# Finding the pressure that gives Mg4HfSiO8 (C2/m) a chosen band gap

Calculations with PBE in VASP 6.6.1 are used to find the pressure at which Mg4HfSiO8 (C2/m) has a band gap of 3.38 eV. A deviation of up to 0.01 eV is accepted. A run can be set up at 0, 4, 8, 12 and 16 GPa, but not at any other setting.

The first run, at 0 GPa, gives 3.30 eV.

The first run used a setting at one end of the range, and its result was too low. Only settings on one side of it remain. The next run uses 8 GPa and gives 3.46 eV.

Drawing a straight line through the last two results puts the target near 4.0 GPa. The next run is at 4 GPa, the nearest setting available, and gives 3.38 eV.

This is within the tolerance, and the search ends after three runs.

For reference, the runs described so far are listed below in their original order.

```
pressure (GPa),band gap (eV)
0,3.30
8,3.46
4,3.38
```